### Search among crystals of space group C2/m for a set Young's modulus

Using VASP with PBEsol, we calculate the Young's modulus of 12 crystals of space group C2/m one by one until one comes to 223.1 GPa, within 10.0 GPa. Earlier calculations already provide the volume per atom for every candidate, listed here.

```
candidate    volume per atom (Å³)
TiZnO3                      11.54
Al10GaInN12                  8.77
K2NaN9                      18.04
Sb4Te5Se                    30.62
K4NiPdAs4                   26.63
MgAs2O6                     12.44
Mg6Te4SeS                   23.40
AlIn4N5                     11.76
Li2AlGaO4                    8.46
Na3LuY2S6                   21.78
ScAlO3                      11.22
HfSi2GeO8                    9.34
```

Earlier results for crystals of space group C2/m show that those with a larger volume per atom mostly have a lower Young's modulus. This guides the choice of candidates.

1. Starting with TiZnO3, we obtain 112.5 GPa.
2. Since the value is below the target, we turn to Li2AlGaO4, with a smaller volume per atom of 8.46 Å³. It returns 228.5 GPa.

With this, the crystal that was looked for is found.